One candidate at a time, MACE-MPA-0 calculations in MACE give the longitudinal speed of sound of 14 crystals of space group P3m1, until one reaches 5.5 km/s within 0.1 km/s. Earlier calculations provide the mean nearest-neighbour distance for the candidates as follows.

| candidate | mean nearest-neighbour distance (Å) |
|---|---|
| Ni6Pt2Si3Ge | 2.3944 |
| Al2CuAg | 2.6516 |
| ZrHfAlN3 | 2.1601 |
| GaB2As2P | 2.0741 |
| Fe2NiCu | 2.5298 |
| AlCuPt | 2.5451 |
| In6SbAs5 | 2.6935 |
| Ni7Si2Ge2 | 2.3362 |
| TaNb3Cr8 | 2.5758 |
| Al7Co2Ni2Cu4 | 2.4290 |
| TiNbW3N5 | 2.1505 |
| Zn6TeSe3S2 | 2.4412 |
| GaInP2 | 2.4508 |
| NiRu2SiGe2 | 2.5009 |

In crystals of space group P3m1, the longitudinal speed of sound is mostly lower when the mean nearest-neighbour distance is larger, as earlier results show. The search uses this trend to pick candidates.

1. First calculated is In6SbAs5. Its longitudinal speed of sound comes out as 3.7 km/s.
2. Too low. The next candidate, Ni7Si2Ge2, has a smaller mean nearest-neighbour distance of 2.3362 Å and gives 5.5 km/s.

The search ends with Ni7Si2Ge2, whose result of 5.5 km/s meets the target.